### A search over crystals of three elements for a given effective hole mass

Among 12 crystals of three elements, I looked for one with an effective hole mass of 0.60 mₑ to within 0.02 mₑ. The calculations were done with optB88-vdW in VASP, one candidate at a time.

We already have the minimum direct gap of each candidate from earlier calculations. I have listed them here:

```
candidate	minimum direct gap (eV)
GaBP2 (P-4m2)	0.88
WSeS (P6_3mc)	1.60
AlSiSe (R-3m)	1.46
GeSb2Te4 (R-3m)	0.34
ZnBeS2 (Pmc2_1)	3.19
Mg4TeSe3 (P-43m)	2.13
Zn4TeSe3 (P-43m)	0.86
SnPBr (P3m1)	1.00
YGaN2 (R-3m)	1.76
InBN2 (R3m)	0.81
Al2TeSe (R3m)	1.16
ScTlS2 (P6_3/mmc)	1.65
```

Among crystals of three elements, a larger minimum direct gap has mostly gone with a larger effective hole mass in earlier results. That helped decide which candidate to try.

The first candidate was AlSiSe, with an effective hole mass of 0.35 mₑ. The result lies below the target. The next candidate was Mg4TeSe3, with a larger minimum direct gap of 2.13 eV, and it gave 0.49 mₑ. Too low, so the search moved to a larger minimum direct gap. The next candidate, ZnBeS2 with 3.19 eV, gave 0.59 mₑ. Since that is close enough to 0.60 mₑ, this crystal is the one the search was meant to find, and the search ends after three runs.